### Finding the strain along [001] under uniaxial stress at which Y2AlGa2InN6 (P1) reaches a target transverse strain

At which strain along [001] under uniaxial stress does the transverse strain of Y2AlGa2InN6 (P1) reach 0.6 %, within 0.1 %? This section answers the question with LDA calculations in VASP. Calculations are available only at -1.5, -0.75, +0.75 and +1.5 %.

Beginning at -0.75 %, the calculation returns 0.3 %. It is known that a crystal that is stretched in one direction usually shrinks across it. Given a result that is too low, the search continued with -1.5 %, which gave 0.6 %. This lies within the tolerance, and the search ends after two runs.